### Selection of films that contain tellurium by electron affinity

The search seeks, among 13 films that contain tellurium, one with an electron affinity of 2.981 eV to within 0.100 eV, calculating each candidate in turn with r2SCAN+D3(BJ) in VASP. The crystal structures were relaxed beforehand with PBEsol.

The table lists the band gap of each candidate as obtained in earlier calculations.

| candidate | crystal structure | film | band gap (eV) |
|---|---|---|---|
| BiSbTeO2(101) | – | 8 Å, Sb at the surface | 1.239 |
| Sb4Te3Se3(010) | C2/m | 8.3 Å | 0.828 |
| ZnTe(11-20) | wurtzite | 8.5 Å | 2.618 |
| Mg3Te2S(11-20) | P-3m1 | 10.0 Å | 1.020 |
| Zn2TeS(11-20) | P3m1 | 6.1 Å | 2.491 |
| Bi2TeO2(101) | – | 8 Å, Bi at the surface | 1.248 |
| Zn5TeSe2S2(100) | Imm2 | 8.0 Å | 2.003 |
| Hg2TeSe(010) | Pmc2_1 | 7.7 Å | 0.639 |
| Be2Cd3TeS4(100) | I-4m2 | 7.7 Å | 1.058 |
| CdHgTeS(11-20) | P3m1 | 6.6 Å | 1.664 |
| Na2Li2TeSe(11-20) | R3m | 7.1 Å | 2.764 |
| BiAsTeO2(101) | – | 8 Å, As at the surface | 0.949 |
| LaBiTeO2(101) | – | 8 Å, La at the surface | 1.560 |

Candidates are selected according to a trend among films that contain tellurium: earlier results show that a larger band gap mostly goes with a smaller electron affinity. For Sb4Te3Se3(010), the first candidate, the electron affinity comes out as 4.114 eV. Too high, so the search turns to a larger band gap, choosing CdHgTeS(11-20) (1.664 eV), which gives 4.098 eV. The value is too high. Zn2TeS(11-20) is calculated next, because its band gap of 2.491 eV is larger. The result is 3.358 eV. To lower the result, Na2Li2TeSe(11-20), with a larger band gap of 2.764 eV, is calculated next: 2.044 eV. The last two results, joined by a straight line, point to a band gap near 2.569 eV. Among those left, ZnTe(11-20) at 2.618 eV is closest, and it gives 2.974 eV. The search ends here, as this crystal fulfils the requirement.